Which of 14 crystals that contain sodium has a bulk modulus of 38.62 GPa, within 2.00 GPa? To find out, the bulk modulus is calculated for one candidate at a time with PBEsol in VASP 6.6.1.

Each candidate's volume per atom is available from earlier calculations, and the table that follows sets these values side by side.

| candidate | structure | volume per atom (Å³) |
|---|---|---|
| Na2Be3S4 | P-6m2 | 19.898 |
| CsNaGeF6 | F-43m | 16.961 |
| NaAgBrCl | R3m | 22.706 |
| Na3LiBr4 | Pm-3m | 24.698 |
| KNa2P | Heusler | 22.968 |
| NaLiAsPN4 | I-4 | 10.925 |
| NaCaO2 | P4/mmm | 13.335 |
| NaSbTe2 | P4/mmm | 29.280 |
| Na6AgAuO2 | Fm-3m | 19.117 |
| NaAgCl2 | P4/mmm | 20.802 |
| CsNa2 | P6_3/mmc | 53.926 |
| RbNa3F4 | Pm-3m | 15.931 |
| K2NaInF6 | Fm-3m | 15.784 |
| NaTl3 | Cu3Au type | 27.049 |

Among crystals that contain sodium, a larger volume per atom has mostly gone together with a lower bulk modulus in earlier results, and the search uses this to decide which candidate to try.

The search begins with NaCaO2, which yields 81.97 GPa. Since the value lies above the target, we turn to a crystal with a larger volume per atom, namely NaTl3 with 27.049 Å³, and obtain 30.29 GPa. The linear estimate based on the two most recent results is a volume per atom of about 24.839 Å³. Na3LiBr4 comes closest among the remaining crystals, at 24.698 Å³, and gives 23.05 GPa. Na3LiBr4 brings the value further from the target, contrary to the guide. The volume per atom is therefore not all that counts, and the search continues. Being below the target, the result points toward a smaller volume per atom, so we calculate Na2Be3S4 (19.898 Å³) and find 38.33 GPa. The target is met by Na2Be3S4, at 38.33 GPa. This took four runs.